# Progress on finding a wanted heat capacity at 300 K among crystals that contain ruthenium

We calculate the heat capacity at 300 K of 9 crystals that contain ruthenium one by one with PBEsol in VASP until one reaches 23.07 J/(K·mol of atoms) within 0.07 J/(K·mol of atoms).

Each candidate comes with a known mean atomic mass, listed below.

| candidate | structure | mean atomic mass (u) |
|---|---|---|
| Ti2BeRu | P4/mmm | 51 |
| IrRu | P4/mmm | 147 |
| AlRu | NiAs type | 64 |
| SrCaRu4P4 | Cmmm | 66 |
| RuSe2 | Pa-3 | 86 |
| RuTe2 | Pa-3 | 119 |
| TiRu6Mo | P4/mmm | 94 |
| AlCu2Ru | F-43m | 64 |
| Ti2AlRu | P4/mmm | 56 |

Earlier results for crystals that contain ruthenium show that those with a higher mean atomic mass mostly have a higher heat capacity at 300 K, and this guides the choice.

The first candidate is SrCaRu4P4, and its heat capacity at 300 K comes out at 22.88 J/(K·mol of atoms).

Too low. We therefore turn to RuSe2, whose mean atomic mass is higher at 86 u, and obtain 23.04 J/(K·mol of atoms).

With this result the crystal matches 23.07 J/(K·mol of atoms), and the search stops after two runs.